**Search over shear strain between [010] and [001] for a chosen mean nearest-neighbour distance of In4BiSb3 (Pmm2)**

For In4BiSb3 (Pmm2), the shear strain between [010] and [001] is sought at which the mean nearest-neighbour distance comes to 2.8338 Å (within 0.0005 Å). Calculations with PBEsol in VASP 6.6.1 were used for this. Runs can only be performed at the following settings: 0, +1.5, +3 and +4.5 %.

At +3 %, a value of 2.8296 Å is obtained. Because the value lies below the target and the direction is unknown after one run, a run at +1.5 % followed. It gives 2.8335 Å. That lies within the tolerance, and no further runs were needed.